Our task is to locate the share of P replaced by As that brings the mean nearest-neighbour distance of P3N5 (Imm2) to 1.69 Å, within 0.01 Å, by means of PBEsol calculations in VASP. Only the settings 0, 33.3, 66.7 and 100 % may be used for runs. Intermediate values are not accessible.

We begin at 100 %, which yields 1.82 Å. The first run was made at the extreme setting, and the value obtained is too high. Only settings on one side remain, so 66.7 % is taken next. It gives 1.77 Å.

A straight line through the last two runs reaches the target at about 13 %. The nearest available setting is 0 %, which gives 1.67 Å. The runs at 0 % and 66.7 % bracket the target. A calculation at 33.3 %, between these two, gives 1.69 Å. This lies within the tolerance of the target, and the search ends here after four runs.

The table that follows records each of the preceding runs, listed in the order in which they were carried out.

```
share replaced (%)	mean nearest-neighbour distance (Å)
100	1.82
66.7	1.77
0	1.67
33.3	1.69
```